We search 8 crystals that contain tellurium for an effective hole mass of 1.68 mₑ, with a tolerance of 0.06 mₑ. Candidates are calculated one by one using MS2 in VASP. The crystal structures were relaxed with PBE+D3(BJ) before these calculations.

Previous calculations provide the minimum direct gap of each candidate. The table lists them.

| candidate | structure | minimum direct gap (eV) |
|---|---|---|
| As2Te2Se | R-3m | 0.30 |
| Sb2Te3 | Pnma | 0.46 |
| ScBiTe2Se | R3m | 0.63 |
| SbAsTeSe2 | R3m | 0.36 |
| BiSbTeSe2 | R3m | 0.44 |
| W2TeSe3 | P3m1 | 1.22 |
| ScSbTeSe2 | R3m | 1.21 |
| Sb4TeSeS2I4 | Pm | 1.23 |

Earlier results for crystals that contain tellurium show that those with a larger minimum direct gap mostly have a larger effective hole mass. This guides the choice of the next candidate.

1. The search begins with ScSbTeSe2, which gives 0.69 mₑ.
2. We need a higher value and therefore a larger minimum direct gap. The next candidate, Sb4TeSeS2I4 (1.23 eV), yields 1.67 mₑ.

The result matches the target of 1.68 mₑ, so this is the crystal sought. The search ends after two runs.